Dependence of the lattice parameter a of Al2Cu (I4/mcm) on share of Cu replaced by Mg

Calculations with r2SCAN in the unnamed code are used to find the share of Cu replaced by Mg at which Al2Cu (I4/mcm) has a lattice parameter a of 6.0589 Å, within 0.0020 Å. Runs are possible only at the following settings: 0, 6.25, 12.5 and 25 %.

The initial calculation is performed at 25 % and yields 6.1420 Å. 6.25 % was chosen next and gave 6.0578 Å. It was selected because the first run, made at an extreme setting, gave a value that was too high, which leaves only the settings on one side. The result at 6.25 %, 6.0578 Å, is within the tolerance, so 6.25 % is taken as the answer. Exactly 6.0589 Å is estimated, by interpolation, to be reached at about 6.49 %.